# The volume per atom of Si2GeO6 (C222) as the biaxial strain in the (100) plane is varied

Using LAMMPS and rigid-ion Morse, we look for the biaxial strain in the (100) plane at which the calculated volume per atom of Si2GeO6 (C222) equals 15.233 Å³, allowing a deviation of 0.030 Å³. For this task, the runs have been set up at 0, +1.2, +2.4 and +3.6 % and at no other settings.

Our first run is at +1.2 %, and it comes out at 15.062 Å³. Our current result is too low, and we know that stretching a crystal usually gives it more volume. This tells us which side of the range to search, and the next run, with +3.6 %, gives 15.414 Å³. If we draw a straight line through the two most recent results, it meets the target near +2.4 %. We therefore run at +2.4 %, the closest setting we can use, and get 15.238 Å³. The result is within the accepted tolerance, so we can stop.

Here are all the runs from this section, listed in the order they were carried out.

| strain (%) | volume per atom (Å³) |
|---|---|
| 1.2 | 15.062 |
| 3.6 | 15.414 |
| 2.4 | 15.238 |